Suppose we need the volume per atom of ZnTe (zinc blende) to be 28.25 Å³, to within 0.02 Å³. At which biaxial strain in the (001) plane does that happen? Calculations with PET-OMAD-S in UPET 0.3.1 can tell us. Keep in mind that runs can only be done at the following settings: -1, -0.5, 0, +0.5 and +1 %.

Starting at 0 %, the result is 28.01 Å³.

So far the value is too low. Since stretching a crystal usually gives it more volume, the next setting should lie on the side this points to, so we try +1 %. It gives 28.24 Å³.

We are now within the tolerance, which ends the search after two runs.